The question was at which pressure the lattice parameter a of YGa2N3 (Cm) would be 12.0511 Å, with a tolerance of 0.0100 Å. It was answered by runs with PBEsol in VASP. Only the settings 0, 2.5, 5 and 7.5 GPa were open to calculation.

At 0 GPa, the starting point, the result was 12.2313 Å. The result up to this point was too high. Because pressure usually shortens the lattice parameters, the setting was changed to 2.5 GPa. This gave 12.1546 Å. The straight line through the two most recent results crossed the target near 5.9 GPa. At 5 GPa, the nearest available setting, the result was 12.0575 Å. The result lay within the tolerance around the target of 12.0511 Å, so no further run was made.